Locating a crystal with a chosen band gap among crystals that contain selenium

This protocol describes a search through 14 crystals that contain selenium for a band gap of 1.728 eV, within 0.060 eV. The candidates are calculated one by one with GPAW at the PW91 level. Before these calculations, all structures were relaxed with PBE. For every candidate, the mean atomic mass is known beforehand. It is given in the following table.

```
candidate     structure  mean atomic mass (u)
Sn2SeS3            R-3m                 68.76
GaCuSe2           I-42d                 72.80
GaTlSe2            I222                108.01
Ge4Sn2Te4SeS         Pm                 95.78
HgPbSeS            Pmm2                129.71
Al2Se3             C2/m                 58.18
Zn2Cd2HgSe5          Cm                 95.10
Zn3SeS2            P3m1                 56.54
Cd8TeSe7           P3m1                 98.73
SrZrAu2Se4         Imm2                111.08
Zn4SeS3           P-43m                 54.58
ZnBeTeSe            R3m                 70.24
ZrTiSe4          P2_1/m                 75.83
PdSe2              Pa-3                 88.12
```

The choice is guided by earlier results for crystals that contain selenium. In those, crystals with a higher mean atomic mass mostly show a smaller band gap.

We begin with HgPbSeS. Result: 0.000 eV. The result is below the target. We therefore choose a candidate with a lower mean atomic mass, namely Al2Se3 (58.18 u), and obtain 0.734 eV. Too low. The next candidate should have a lower mean atomic mass, so we take Zn4SeS3, whose mean atomic mass is 54.58 u. Result: 1.711 eV. This value matches the target of 1.728 eV, so the crystal is the one sought, and we stop here.